## Finding a crystal with the right defect formation energy among sulfur vacancies

Which of these 13 sulfur vacancies has a defect formation energy of 3.219 eV, give or take 0.100 eV? We go through them one by one, computing the defect formation energy with PBE+D3(BJ) in VASP.

Each candidate's maximum shift of a host atom is already known from earlier calculations, and the table below lists them:

| candidate | crystal structure | defect | max. shift of a host atom (Å) |
|---|---|---|---|
| Mo2SeS3 | P3m1 | S vacancy (site 2 of 3), cell of 23 atoms | 0.0 |
| TiTaSnS6 | P3m1 | S vacancy (site 3 of 6), cell of 35 atoms | 0.4 |
| WMoTe2S2 | P-6m2 | S vacancy, cell of 23 atoms | 0.0 |
| TaNbS4 | P6_3/mmc | S vacancy (next to 3 Ta), cell of 35 atoms | 0.5 |
| TaMoSe2S2 | P3m1 | S vacancy (next to 3 Mo), cell of 23 atoms | 0.1 |
| Nb2SeS3 | P-6m2 | S vacancy (site 1 of 3), cell of 35 atoms | 0.5 |
| Sb4S4I3Br | Pm | S vacancy (site 3 of 4), cell of 23 atoms | 0.5 |
| SnSeS | P3m1 | S vacancy (site 1 of 3), cell of 35 atoms | 0.7 |
| SeS | P2 | S vacancy (next to 2 Se), cell of 23 atoms | 0.4 |
| Hf2TiS6 | C2/m | S vacancy (next to 2 Hf and 1 Ti), cell of 26 atoms | 0.3 |
| Sb2S3 | C2/m | S vacancy (2-fold site), cell of 29 atoms | 0.2 |
| NbSnS4 | P-3m1 | S vacancy (next to 3 Nb), cell of 23 atoms | 0.4 |
| Mo2TeSe2S | P2_1/m | S vacancy, cell of 23 atoms | 0.1 |

Among earlier results for sulfur vacancies, those with a larger maximum shift of a host atom mostly have a lower defect formation energy, so that is what guides the choice here. The first candidate is the S vacancy in Mo2TeSe2S, with a defect formation energy of 3.440 eV. We're above the target, so we pick the S vacancy in Hf2TiS6, whose maximum shift of a host atom of 0.3 Å is larger. That gives 3.223 eV. With that result, close to 3.219 eV, this crystal is the one the search was looking for.